We require a crystal, from 8 crystals of space group Pmmm, whose formation energy is −0.379 eV/atom (tolerance 0.090 eV/atom). Each candidate is calculated in turn with VASP at the PBEsol level.

Previous calculations provide the mean nearest-neighbour distance for each candidate, as follows.

| candidate | mean nearest-neighbour distance (Å) |
|---|---|
| Pt10Si2SnPb | 2.5406 |
| Mn4Fe4CO | 2.0293 |
| SrCaMn2O5 | 2.0327 |
| HfTi2TaO8 | 1.9956 |
| Sc2InN3 | 2.2513 |
| Hf2TiTaSi4 | 2.6183 |
| Ga3In5 | 3.1134 |
| Nb4AlGa3 | 2.8013 |

Earlier results for crystals of space group Pmmm show that those with a larger mean nearest-neighbour distance mostly have a higher formation energy. This guides the choice of candidates.

First candidate: SrCaMn2O5, giving a formation energy of −2.315 eV/atom. This is below the target, so a crystal with a larger mean nearest-neighbour distance was chosen next: Nb4AlGa3, whose mean nearest-neighbour distance is 2.8013 Å. It gives −0.275 eV/atom. The value exceeds the target. We therefore moved to Hf2TiTaSi4, whose mean nearest-neighbour distance is smaller at 2.6183 Å, and obtained −0.484 eV/atom. Outcome: no match found. The guiding rule, taken together with the results so far, places the mean nearest-neighbour distance of the required crystal between 2.6183 Å and 2.8013 Å. No untried candidate lies in that interval. Closest result recorded: Nb4AlGa3, with −0.275 eV/atom.